Task: find the strain along [010] under uniaxial stress at which the maximum zone-centre phonon frequency without LO shift of CsCdI2Br (Pmmm) reaches 175 cm⁻¹, within 2 cm⁻¹. Calculations with PBEsol in VASP 6.6.1 answer this. Runs are possible only at -1.2, 0, +1.2 and +2.4 %.

Run one: 0 %, giving 160 cm⁻¹. Below target. A second run at +1.2 % is needed to see the direction, and it gives 145 cm⁻¹. A straight line through the last two runs reaches the target near −1.2 %. The nearest available setting is −1.2 %, which gives 176 cm⁻¹. Close enough to 175 cm⁻¹. The search stops after three runs.

Below, each run from the text above appears in sequence.

| strain (%) | max. phonon at Γ, no LO shift (cm⁻¹) |
|---|---|
| 0 | 160 |
| 1.2 | 145 |
| −1.2 | 176 |